Using PW91 in SIESTA 5.4.2, we calculate the electron affinity of 14 films with (11-20) faces one by one until one reaches 4.815 eV within 0.070 eV. A relaxation with PBEsol precedes these calculations and fixes the structures.

Previous calculations supply the band gap for each candidate, listed here.

```
candidate           crystal structure    film  band gap (eV)
Cd4HgTe5(11-20)                   R3m   4.6 Å           2.12
MgZnCd2S4(11-20)                 P3m1   6.0 Å           2.62
VGaC2(11-20)                   P6_3mc   5.0 Å           0.35
CdGeN2(11-20)                    P3m1   6.6 Å           0.26
AlInP2(11-20)                     R3m   4.0 Å           2.07
Cd5SeS4(11-20)                    R3m   4.2 Å           2.33
Hf2NiPtSn2(11-20)                 R3m   4.4 Å           0.33
ScZnInO4(11-20)                   R3m   8.5 Å           1.99
AlInSe3(11-20)                    R3c  10.0 Å           0.88
HgCdSe2(11-20)                   P3m1   6.5 Å           1.66
Mg3HgTe3S(11-20)                 P3m1   8.9 Å           2.02
AlBN2(11-20)                      R3m   5.7 Å           2.71
Mg2Zn3Se2S3(11-20)                R3m   5.9 Å           2.98
Ga2AsN(11-20)                    P3m1   5.4 Å           0.61
```

Earlier results for films with (11-20) faces show that those with a larger band gap mostly have a smaller electron affinity. This guides the choice of candidates.

1. We begin with Mg3HgTe3S(11-20), which gives 3.399 eV.
2. The result falls short of the target. We therefore pick CdGeN2(11-20), whose band gap is smaller at 0.26 eV, and obtain 4.806 eV.

The search therefore ends with this crystal after two runs.